**Crystals that contain sodium screened by minimum direct gap**

We search 16 crystals that contain sodium for a crystal whose minimum direct gap is 5.58 eV to within 0.30 eV. Each candidate is calculated separately with HSE06@PBE, using GPAW 26.7.0. Before these calculations, all structures were relaxed with a different method, r2SCAN. The mean atomic mass of each candidate is already known and is listed below.

```
candidate           mean atomic mass (u)
NaBiO3 (C2/m)                         56
Na4WMoO8 (F-43m)                      36
NaBF4 (Cmcm)                          18
Na2ZnSiO4 (C222_1)                    25
NaPO3 (R-3c)                          20
Na2CO3 (P6_3/mmc)                     18
NaLaSn2O6 (Imm2)                      50
NaRhO2 (R-3m)                         39
Na2HgSiO4 (C222_1)                    42
Na2TeO3 (Pma2)                        37
NaLaZr2O6 (Imm2)                      44
NaYS2 (R-3m)                          44
K2NaAlF6 (Fm-3m)                      24
Na2PtI6 (Fm-3m)                      111
Na2CO3 (C2/m)                         18
Na3NbS4 (I-43m)                       36
```

The choice is guided by earlier results for crystals that contain sodium, in which a higher mean atomic mass mostly goes with a smaller minimum direct gap. First, Na2HgSiO4 is calculated, with a result of 3.25 eV. The result is too low. Going to a lower mean atomic mass leads us to NaPO3 (mean atomic mass 20 u), with a result of 5.82 eV. With this result inside the tolerance, the search stops here, after two runs.